Which of the crystals that contain tin has the minimum direct gap we want

The goal is to find, among 11 crystals that contain tin, one with a minimum direct gap of 1.090 eV to within 0.090 eV. We compute the minimum direct gap candidate by candidate, using G0W0@PBE in VASP 6.6.1. Just so it's clear where the structures come from, they had been relaxed with rev-vdW-DF2 beforehand, not with the method used for these values. The table gives the mean atomic mass for all the candidates, known beforehand.

```
candidate,structure,mean atomic mass (u)
Ge2Sn2Te3Se,Pm,105.56
GeSnO2,P4mm,55.83
Ge2Sn2TeSeS2,Pm,81.67
BaSn3O4,Cm,69.68
Ge3SnTeSe3,Pm,87.64
Sn3Se5S,P3m1,87.01
BaSnO2,P4/nmm,72.01
GeSnO2,Cm,55.83
GeSnTeSe,Pm,99.48
ZnSnO2,Cmc2_1,54.02
Sn2OF2,C2/m,58.28
```

Here is what guides the choice: among crystals that contain tin, a higher mean atomic mass mostly goes with a smaller minimum direct gap, going by earlier results. We start with GeSnO2 (P4mm), whose minimum direct gap comes out as 2.721 eV. That is too high, so a crystal with a higher mean atomic mass comes next: Sn3Se5S, with a mean atomic mass of 87.01 u. It gives 1.280 eV. Taking a straight line through the last two results, the target lands at a mean atomic mass near 91.12 u, so we try Ge3SnTeSe3, at 87.64 u, and get 0.772 eV. So this is where the search ends up after three runs. From the results so far and the rule we used to steer it, the crystal we want should have a mean atomic mass between 87.01 u and 87.64 u, with 1.090 eV as the goal. None of the candidates we haven't tried yet falls inside that range. The closest result was for Sn3Se5S, at 1.280 eV.